Adjustment of the strain along [111] under uniaxial stress to reach a chosen density for ZnO (zinc blende)

The aim here is to find the strain along [111] under uniaxial stress at which ZnO (zinc blende) has a density of 5.826 g/cm³, within 0.005 g/cm³, using Tersoff calculations in LAMMPS. Calculations can be carried out only at -4.5, -3, -1.5 and 0 %, so any answer is restricted to these settings.

A first calculation at -1.5 % returns 5.760 g/cm³.

Because stretching a crystal usually lowers its density and the current value is too low, the workflow selects -4.5 % as the next setting. It returns 5.823 g/cm³. As this falls within the tolerance, the search is complete after two runs.